PBEsol calculations in GPAW are used to find the thickness of a film with (10-10) faces that gives AlAs (wurtzite) a mean nearest-neighbour distance of 2.4246 Å. A result within 0.0010 Å counts as a match. Calculations can be run at 6.9, 10.4, 13.9 and 17.4 Å and at no other settings.

At 17.4 Å, the first result is 2.4383 Å. The search began at the end of the range. That first value was too high. So the remaining settings all lie on one side. Next comes 13.9 Å, which gives 2.4333 Å.

The last step went the right way but not far enough. The next run is at 6.9 Å, further on. It gives 2.4111 Å. The target lies between the results at 6.9 Å and 13.9 Å. The next run is at 10.4 Å, between the two. It gives 2.4251 Å. That is within the allowed distance from 2.4246 Å. The search is complete.

Runs, in the order performed:

```
thickness (Å)  mean nearest-neighbour distance (Å)
17.4                                        2.4383
13.9                                        2.4333
6.9                                         2.4111
10.4                                        2.4251
```